The aim was to find the biaxial strain in the (100) plane at which the volume per atom of In6Se7 (P2_1/m) reached 24.88 Å³, within 0.03 Å³. This was determined by calculations with PBEsol in VASP 6.6.1. Only the settings -2.25, -1.5, -0.75 and 0 % were accessible to the calculations.

A first calculation was carried out at -2.25 % and gave 24.69 Å³. The current value was too low, and because stretching a crystal usually gives it more volume, the search turned to the side this implied. At -1.5 % the result was 24.89 Å³.

As this was within the tolerance, the search stopped at that point. Interpolation between the runs indicated that exactly 24.88 Å³ would be reached at about -1.538 %.